Calculations at the PBE+D3(BJ) level in VASP 6.6.1 were used to locate the pressure at which TaAsF8 (Cmmm) attains a band gap of 2.59 eV, to within 0.01 eV. Runs can be carried out only at 0, 0.5, 1, 1.5 and 2 GPa, with no intermediate settings.

The search starts at 0 GPa with a result of 2.76 eV. With the first run placed at one end of the range of settings and its result too high, all remaining candidates lie on a single side. Among them, 0.5 GPa comes next, and it gives 2.73 eV. The last step went in the right direction but not far enough, so we continued further to 1.5 GPa, which gives 2.64 eV. According to a linear estimate from the last two runs, the target is reached at about 2.06 GPa. At 2 GPa, the closest available setting, we find 2.60 eV. This agrees with the target of 2.59 eV within the tolerance, and the search therefore ends here.